Calculations with PBE in Quantum ESPRESSO 7.5 were made, one candidate at a time, to find which of 11 films that contain sulfur reached a minimum direct gap of 1.063 eV, within 0.050 eV.

Before the search, the mean nearest-neighbour distance of every candidate was available from earlier work, and these values were tabulated as follows.

| candidate | crystal structure | film | mean nearest-neighbour distance (Å) |
|---|---|---|---|
| CdZnS2(10-10) | P6_3mc | 3.5 Å | 2.3207 |
| AgPS3(110) | C2/m | 17.0 Å | 2.1482 |
| SrPbS2(001) | – | 12 Å, Pb at the surface | 2.8623 |
| Si5Se2S8(110) | – | 10 Å, Se at the surface | 2.1326 |
| Sn5Se3S2(11-20) | R-3m | 6.3 Å | 2.6959 |
| Pb3SeS2(100) | C2/m | 12.9 Å | 2.8229 |
| Ba2ScTaS6(11-20) | R-3 | 7.1 Å | 2.4968 |
| Cd3TeSeS(100) | Imm2 | 4.4 Å | 2.5792 |
| Cd5Se2S3(11-20) | R-3m | 4.0 Å | 2.5296 |
| MgZn4S5(11-20) | R3m | 7.8 Å | 2.3064 |
| Zn2CdS3(100) | I-4m2 | 5.9 Å | 2.3541 |

Earlier results for films that contain sulfur showed that those with a larger mean nearest-neighbour distance mostly had a smaller minimum direct gap, and this guided the choice of candidates.

Starting with Si5Se2S8(110), the minimum direct gap was found to be 2.167 eV.

Since the result was too high, the next candidate was chosen with a larger mean nearest-neighbour distance. This was Cd3TeSeS(100) (2.5792 Å), which gave 1.599 eV.

As the result lay above the target, Pb3SeS2(100) was taken next for its larger mean nearest-neighbour distance of 2.8229 Å, and it gave 1.036 eV.

The search was complete when Pb3SeS2(100) gave 1.036 eV, meeting the target of 1.063 eV after three runs.